For PtSiSnC (P3m1), the pressure yielding a density of states near the Fermi level of 0.266 states/eV per atom to within 0.005 states/eV per atom is sought. r2SCAN+SOC calculations with the unnamed code are used for this purpose. The crystal structures had been relaxed beforehand with PBE. No settings other than 0, 3, 6, 9 and 12 GPa were available for the calculations.

At 0 GPa, a value of 0.351 states/eV per atom is obtained.

The value from the first run at an extreme setting was found to be too high, which left settings on one side only. 3 GPa was taken next and gave 0.312 states/eV per atom.

From a straight line through the two most recent results, the target is expected at about 6.5 GPa. At 6 GPa, the nearest available setting, 0.284 states/eV per atom is obtained.

A linear estimate from the last two runs places the target near 7.9 GPa, so the closest available setting, 9 GPa, is used next and yields 0.263 states/eV per atom.

The target of 0.266 states/eV per atom is thus met at 9 GPa, with 0.263 states/eV per atom, after four runs.